Crystals of three elements: selection by formation energy

The aim is to find which of 10 crystals of three elements has a formation energy of -0.9507 eV/atom, within 0.0600 eV/atom. The formation energy is calculated with LDA in SIESTA, one candidate at a time. Before the search, the mean atomic mass of all candidates is known. The values are given below.

```
candidate         mean atomic mass (u)
Ga5As3P2 (R3m)                   63.53
ZrMo2N3 (P6_322)                 54.19
NaBO2 (I-42d)                    16.45
NiSnSb2 (R3m)                   105.23
SiGe4Sn3 (P-43m)                 84.34
NaLi2S3 (Amm2)                   22.18
TaV3C4 (P-6m2)                   47.73
Al2Ge2S5 (P-3m1)                 39.95
CoPtGe2 (P2_1)                   99.82
GaAuO2 (R3m)                     74.67
```

For crystals of three elements, earlier results show a general trend: where the mean atomic mass is higher, the formation energy is mostly higher. This trend guides the choice.

Starting with ZrMo2N3, the search obtains a formation energy of -1.3810 eV/atom.

The value falls short of the target. The next choice is GaAuO2, which has a higher mean atomic mass of 74.67 u, and the calculation gives -0.9617 eV/atom.

This crystal meets the target of -0.9507 eV/atom within the tolerance, and the search ends after two runs.